A mean nearest-neighbour distance of 1.9115 Å, within 0.0010 Å, was sought for MgZn2O3 (P3m1) by varying the thickness of a film with (11-20) faces. All runs were performed with rigid-ion Morse in LAMMPS. Calculations can be performed only at the following settings: 4.8, 6.4, 8 and 9.6 Å.

At 9.6 Å, the first calculation yielded 1.9336 Å. With the first run placed at the end of the range and its value found to be too high, the settings on one side were excluded. The calculation at 6.4 Å followed and gave 1.9173 Å. Since the last step approached the target without reaching it, the setting was moved further, to 4.8 Å, yielding 1.9122 Å. This lies within the tolerance, and the search was ended after three runs.